## Adjusting biaxial strain in the (0001) plane to reach a target band gap in K2CdSe2O6 (R-3m)

To find the biaxial strain in the (0001) plane at which K2CdSe2O6 (R-3m) has a band gap of 5.20 eV within 0.01 eV, runs at several settings are calculated with HSE06@PBE in GPAW 26.7.0. The geometries come from an earlier relaxation with PBE. Calculations are available only at -1, -0.5, 0, +0.5 and +1 %.

The calculation at 0 %, the first in the series, gives 5.06 eV. That is too low. To find out which way the value moves, a second run is made at +1 %, and it gives 4.90 eV.

A straight line through the last two runs reaches the target at about -0.88 %. The nearest available setting is -1 %, which gives 5.20 eV. Since the value is now within the tolerance, no further runs are needed. The search took three runs in all.